This search covers 10 crystals of three elements. The target effective electron mass is 0.269 mₑ, within 0.030 mₑ. Candidates are calculated one after the other with optB88-vdW in CP2K 2026.2. The structures used here come from a relaxation with PBE. That step came first.

The candidates and their minimum direct gap, as known from earlier calculations, are as follows.

```
candidate,minimum direct gap (eV)
Al3InAs4 (R3m),0.8
Zr3Sn3N8 (Imm2),0.9
Sr3Ti2O7 (I4/mmm),2.2
HfSi4C5 (P3m1),1.2
CsAu2Br3 (Cmcm),1.4
Sc5Al3N8 (P2/m),0.6
AlPO4 (P3_121),5.7
Si3Ge3N8 (R3),3.0
ZrHfO4 (I4_1/a),4.4
Ge5SnN8 (I-4),1.2
```

The choice uses a trend seen before in crystals of three elements. Crystals of this kind with a larger minimum direct gap mostly have a larger effective electron mass.

1. Run 1 is for HfSi4C5. It gives 0.817 mₑ.
2. This is too high. The next choice is Sc5Al3N8, whose minimum direct gap is smaller, at 0.6 eV. It gives 0.260 mₑ.

The result is within the tolerance. This crystal is the answer. The search took two runs.